Calculations (PBE, CP2K) are used to find at which pressure the Fermi velocity of HfTiMo2 (P2/m) equals 4.126 ×10⁵ m/s, to within 0.008 ×10⁵ m/s. Runs are possible only at the following settings: 0, 1.5, 3, 4.5 and 6 GPa.

The first run is made at 1.5 GPa. Result: 4.087 ×10⁵ m/s.

The value is below the target. A second run at 0 GPa is made to find the direction and gives 4.046 ×10⁵ m/s.

The last two runs, joined by a straight line, put the target near 2.9 GPa. At 3 GPa, the nearest available setting, 4.125 ×10⁵ m/s is obtained.

This is within the tolerance, and the search ends.